It is to be found which of 9 crystals of three elements reaches a longitudinal speed of sound of 9.38 km/s to within 0.20 km/s. For this, PBEsol calculations in VASP are run on one candidate at a time.

The volume per atom of each candidate, as known from earlier calculations, is listed in the following table.

```
candidate,structure,volume per atom (Å³)
Zr2TiSi2,P4/mbm,17.262
ScPdSb,half-Heusler,20.776
ZrTi3C4,Pm-3m,10.692
TiMoC2,P4/mmm,9.965
NbCo2Ag,Pm-3m,13.502
Ti3InN2,P6_3/mmc,12.428
Ca3Tl2Cd,P-3m1,27.474
Al3Ni2Ru,Cmmm,12.258
Ti3GaN2,P6_3/mmc,11.556
```

For crystals of three elements, it is known from earlier results that a larger volume per atom mostly goes with a lower longitudinal speed of sound. Candidates are chosen with this in mind. A first calculation was made for ScPdSb, giving 4.97 km/s. Since the result was too low, TiMoC2 was chosen next for its smaller volume per atom of 9.965 Å³. A value of 9.37 km/s was obtained. This crystal is therefore taken to be the one sought, and the search is concluded after two runs.